This section determines the pressure at which TaBrN (Cmmm) attains a lattice parameter a of 6.72 Å, with a tolerance of 0.01 Å. All runs use PBE in VASP. Only the settings 0, 4, 8 and 16 GPa can be computed.

A first calculation at 8 GPa gives 6.68 Å. The current value is too low. Since pressure usually shortens the lattice parameters, the setting should move accordingly. The next run uses 0 GPa. Its value is 6.76 Å. By a linear estimate, the target lies at about 4.0 GPa. The closest setting we can use is 4 GPa, which gives 6.72 Å. This meets the target of 6.72 Å within the tolerance. The search stops after three runs.